Which of 12 crystals of space group C2/m reaches a formation energy of −2.11 eV/atom, within 0.10 eV/atom? HSE06 calculations in VASP test one candidate at a time. Each candidate's mean atomic mass is known beforehand and listed below.

```
candidate  mean atomic mass (u)
Sn2Te5                   125.06
SnPb5Te6                 160.03
ZnPb4Te5                 153.22
CdPb4Te5                 157.92
MgVS2                     34.84
MgVO2                     26.81
LaYSi2O7                  36.00
Y2Cu3BiO6                 56.12
SnPb5Se6                 135.71
Cd2HgC3N6                 45.46
Mg2GeSnO6                 33.59
LaInAu2O4                 88.96
```

The choice is guided by earlier results for crystals of space group C2/m: a higher mean atomic mass has mostly come with a higher formation energy.

Starting with ZnPb4Te5, the calculated formation energy is −0.40 eV/atom.

This is too high. The next candidate should have a lower mean atomic mass. Y2Cu3BiO6, at 56.12 u, gives −2.02 eV/atom.

With this result the search has found its crystal, after two runs.